Question: which of 13 crystals that contain antimony has an effective hole mass of 0.288 mₑ, within 0.020 mₑ? We calculate the effective hole mass with LDA in SIESTA, one candidate at a time.

The table lists the band gap of every candidate, taken from earlier calculations.

| candidate | structure | band gap (eV) |
|---|---|---|
| LiZnSb | P6_3mc | 0.4 |
| Al2Ga2InSb5 | Cm | 0.5 |
| ScSb3Te5S | R3m | 0.3 |
| SbSBr | Pnma | 1.4 |
| AlGaSbP | Pm | 0.4 |
| InSbS3 | R3m | 0.6 |
| AlBSbP | P3m1 | 0.7 |
| Al3InSbAs3 | Cm | 0.7 |
| InSb2BrO4 | P4/mmm | 0.7 |
| TaNbSbAsO10 | Amm2 | 2.4 |
| GaBSbP | P3m1 | 0.6 |
| Sb2TeS2 | R3m | 0.3 |
| GaSbS3 | C2/m | 1.2 |

Among crystals that contain antimony, a larger band gap has mostly gone with a larger effective hole mass in earlier results, so the search uses that.

First candidate: GaBSbP. Its effective hole mass comes out at 0.240 mₑ. Too low. So next a crystal with a larger band gap: AlBSbP, whose band gap is 0.7 eV. It gives 0.287 mₑ. So this is the crystal we were looking for.